## Cu2NF (P-4m2): adjusting biaxial strain in the (001) plane to reach a wanted mean nearest-neighbour distance

At what biaxial strain in the (001) plane does the mean nearest-neighbour distance of Cu2NF (P-4m2) come to 1.956 Å, within 0.001 Å? Calculations with PBE in VASP will settle this. It is worth stating the constraint explicitly: the only settings available for runs are -1.5, 0, +1.5 and +3 %.

We begin at +3 % and obtain 1.974 Å. The value so far is too high. Since stretching a crystal usually moves its atoms apart, the next setting should lie on the side this indicates, and so we take +1.5 %, which gives 1.967 Å. Treating the last two runs as lying on a straight line, the target falls at about −0.9 %. At −1.5 %, the nearest available setting, we find 1.956 Å. That lies within the tolerance of the target, so the search ends here.